Calculations with PBEsol in VASP 6.6.1 were used to locate the biaxial strain in the (001) plane at which the volume per atom of CrMoN2 (Pmm2) came to 8.80 Å³, within 0.01 Å³. Only the settings -1.5, -1, -0.5 and 0 % were available for the calculations.

The first run, at 0 %, gave 8.92 Å³. It is known that stretching a crystal usually gives it more volume. As the current value was too high, −1 % was tried next and yielded 8.80 Å³. This value fell within the tolerance, so the search was concluded after two runs.